Band gap of GeBi2Te4 (R-3m) as a function of pressure, and where it meets the target

We want to know at which pressure the band gap of GeBi2Te4 (R-3m) comes to 0.508 eV, give or take 0.010 eV. The calculations were done with rev-vdW-DF2 in VASP. The structures used here come from an earlier relaxation with rVV10, not with the method used for these values. I should say that runs are possible at 0, 2, 4 and 8 GPa and at nothing in between.

The first run was at 4 GPa, with a result of 0.403 eV. That is too low, and from one run alone it isn't clear which way to go, so the second run was at 2 GPa. It gave 0.441 eV.

A linear estimate from the last two runs gives about −1.5 GPa. The next run was therefore at 0 GPa, the nearest available setting, with a result of 0.515 eV. That meets the target within the tolerance, so there was no need to go further. In all, the search used three runs.